The question was which of 17 crystals of space group P4/mmm has a volume per atom of 29.0 Å³, within 0.7 Å³. I calculated the volume per atom one candidate at a time with r2SCAN in VASP. Each candidate's mean atomic mass was known in advance:

```
candidate   mean atomic mass (u)
Sr2TaRuO6                     55
CaTl2Sn                      142
K2TaBiO6                      56
HfTa2NbMo4                   127
CsPb4As3                     148
Sc2CuAu                       88
CuGePF                        47
BaAl2PbO6                     49
CaSnPb2                      143
CsRbH2                        55
MgHf2IN3                      79
NaBi                         116
Sb                           122
InBi2BrO4                     85
Ta2Al5Ru                      75
Co2RhW                       101
NbRu6Mo                       99
```

For crystals of space group P4/mmm, previous results suggest that the mean atomic mass and the volume per atom mostly rise together. Candidates with a higher mean atomic mass should therefore have a larger volume per atom, and I chose on that basis.

Starting with InBi2BrO4, I got a volume per atom of 16.9 Å³. The value was below the target. Going to a higher mean atomic mass meant CaTl2Sn, at 142 u, which gave 27.7 Å³. That is too low, so the next candidate needed a higher mean atomic mass: CsPb4As3, with 148 u. It gave 35.7 Å³. With the result too high, CaSnPb2 came next because of its lower mean atomic mass (143 u). It gave 28.8 Å³. This one fits, and the search ended after four runs.